A crystal with a chosen band gap among crystals of space group Imm2

There are 13 crystals of space group Imm2 to choose from. We want one with a band gap of 1.87 eV, give or take 0.10 eV. We calculate one candidate at a time with PBE0@PBE in GPAW. The relaxation of the structures was done beforehand, with r2SCAN.

Below is the known mean atomic mass for each candidate.

| candidate | mean atomic mass (u) |
|---|---|
| Cd2HgSeS2 | 94.75 |
| Al2Ga3Sb4As | 82.51 |
| Si3Ge3N8 | 29.59 |
| ZnSiO3 | 28.29 |
| Zn5SeS4 | 53.41 |
| MgCd2Te2S | 89.40 |
| Si2Ge3Sn | 65.46 |
| AlGa4Sb5 | 91.47 |
| BeCd2SeS2 | 62.82 |
| Cd2HgTe2S | 118.78 |
| B3Sb2As | 58.48 |
| MgZnHgTe3 | 112.18 |
| Al2BAsP2 | 33.61 |

For crystals of space group Imm2, earlier results show that the mean atomic mass and the band gap mostly move in opposite ways. So a higher mean atomic mass points to a smaller band gap. I chose candidates with this in mind.

We start with Zn5SeS4. The result is 3.65 eV. That value is too high. We move to a higher mean atomic mass and take Cd2HgSeS2, whose mean atomic mass is 94.75 u. The result is 1.82 eV. The value is close enough to 1.87 eV. This crystal is the answer.